### The Grüneisen parameter of LiI (rock salt) as a function of pressure, and where it meets the target

At what pressure does the Grüneisen parameter of LiI (rock salt) come to 2.05, within 0.02? Calculations with PBEsol in Quantum ESPRESSO will settle this. It is worth stating the constraint explicitly: the only settings available for runs are 0, 1.5, 3 and 6 GPa.

At 3 GPa, the starting point, the result is 1.72.
The result lies below the target, and one run alone does not tell us the direction. At 6 GPa we get 1.58.
Since the change went the wrong way, the next run goes to the other side, at 0 GPa, and yields 2.05.
With this the target of 2.05 is reached within the tolerance, and the search ends after three runs.